**Worked exercise: searching films with (10-11) faces for a given density of states near the Fermi level**

There are 13 candidates, all of them films with (10-11) faces. We want one with a density of states near the Fermi level of 0.185 states/eV per atom, accurate to 0.040 states/eV per atom. The calculations use PBE, run in VASP 6.6.1.

Earlier calculations provide one number per candidate, the mean nearest-neighbour distance. The table shows them.

```
candidate        crystal structure                     film  mean nearest-neighbour distance (Å)
RhRu2(10-11)             CdI2 type                   11.0 Å                               2.6061
AgAu4(10-11)                  R-3m                    5.0 Å                               2.7909
InSb(10-11)                      –  12 Å, Sb at the surface                               3.2402
IrRu(10-11)                   R-3m                    4.7 Å                               2.5887
Ge(10-11)                 P6_3/mmc                    9.3 Å                               2.8371
InSn(10-11)                      –  12 Å, Sn at the surface                               3.1652
Al4Co(10-11)                  R-3m                    4.9 Å                               2.4654
Pt3Te4(10-11)                 R-3m                    6.9 Å                               2.6202
Ni3S2(10-11)                     –   8 Å, Ni at the surface                               2.2231
Al2Ni7S6(10-11)                  –  12 Å, Al at the surface                               2.2379
Sb(10-11)                     R-3m                   18.0 Å                               2.9606
Mg(10-11)                     R-3m                   11.0 Å                               3.1395
PdIr(10-11)                   R-3m                    9.5 Å                               2.6752
```

We can use a trend found in earlier results for films with (10-11) faces. In these crystals, the density of states near the Fermi level is mostly lower where the mean nearest-neighbour distance is larger. That guides our choice. We start with AgAu4(10-11). The calculation gives 0.318 states/eV per atom. Too high. Next comes Sb(10-11), with a larger mean nearest-neighbour distance of 2.9606 Å. It yields 0.180 states/eV per atom. The result agrees with the target 0.185 states/eV per atom within the tolerance. The search ends with this crystal after two runs.